Which of 10 crystals that contain nitrogen has a width of the top valence band of 3.1 eV within 0.1 eV? The width of the top valence band is calculated with PBEsol in the unnamed plane-wave code, one candidate at a time. The volume per atom of each candidate, known from earlier calculations, is listed below.

| candidate | structure | volume per atom (Å³) |
|---|---|---|
| Be3N2 | P6_3/mmc | 6.8 |
| BN | zinc blende | 5.9 |
| AlN | wurtzite | 10.5 |
| AlN | Pm-3n | 12.7 |
| AlN | P6_3/mmc | 9.8 |
| Si3N4 | P6_3/m | 10.5 |
| GaN | P4_2/mnm | 11.9 |
| AlN | zinc blende | 10.5 |
| BN | Pm-3n | 7.2 |
| Li3N | P6/mmm | 10.8 |

Since earlier results for crystals that contain nitrogen show that a larger volume per atom mostly goes with a smaller width of the top valence band, the choice follows this trend.

First, BN (zinc blende) is calculated, giving 6.6 eV.

Since the result is too high, we turn to a larger volume per atom and take Li3N (10.8 Å³). It gives 1.1 eV.

Linearly, the last two results point to a volume per atom of about 9.0 Å³. Among the remaining candidates, AlN (P6_3/mmc) (9.8 Å³) is closest. It gives 2.7 eV.

This is too low, so a crystal with a smaller volume per atom follows: BN (Pm-3n) (7.2 Å³), which gives 3.1 eV.

The search therefore ends here, with this crystal as the one sought.